The question was what biaxial strain in the (0001) plane brings the band gap of MgCdSiGeO6 (R3) to 2.90 eV, give or take 0.02 eV. I searched for the answer with revPBE in GPAW. Before these calculations I had relaxed the crystal structures with PBE. Any run I do has to be at one of 0, +0.75, +1.5 and +2.25 %, as no other settings are possible.

My first run, at +2.25 %, gave 2.55 eV. The value from my first run was too low, and that run had used the last setting available in that direction. That left one side only, so I tried +0.75 % and got 2.79 eV. A linear estimate from the two latest runs gives about +0.06 %. The nearest available setting is 0 %, and there the result was 2.89 eV. That falls within the tolerance, so I did not need further runs. It took three runs in all.